For CaO (rock salt), we look for the pressure that brings the mean nearest-neighbour distance to 2.35 Å, allowing a tolerance of 0.01 Å. Each run is an SCAN+rVV10 calculation in VASP. The settings open to us are limited to 0, 4, 8 and 12 GPa, so only these can be considered.

We begin at 0 GPa, which gives 2.40 Å. We know that pressure usually brings the atoms closer together. With the current value too high, this points to 4 GPa as the next setting, and the run there gives 2.37 Å.

If we draw a straight line through the last two results, it meets the target near 6.7 GPa. We therefore run at 8 GPa, the closest available setting, and obtain 2.35 Å. Since this falls within the tolerance, the search ends after three runs.

All runs described above are summarised in the next table, in the order in which they were made.

```
pressure (GPa)  mean nearest-neighbour distance (Å)
0                                              2.40
4                                              2.37
8                                              2.35
```